Question: at which biaxial strain in the (0001) plane does the volume per atom of SiP2O7 (P6_3/m) reach 12.13 Å³, within 0.03 Å³? We answer it with calculations using PBEsol in VASP. The available settings are -1, 0, +1 and +2 %. There are no runs at any other setting.

The first run is at 0 % and gives 11.72 Å³. Current value: too low. The physics says that stretching a crystal usually gives it more volume, so the next setting is +2 %, and it yields 12.13 Å³. 12.13 Å³ at +2 %: on target. In total, two runs.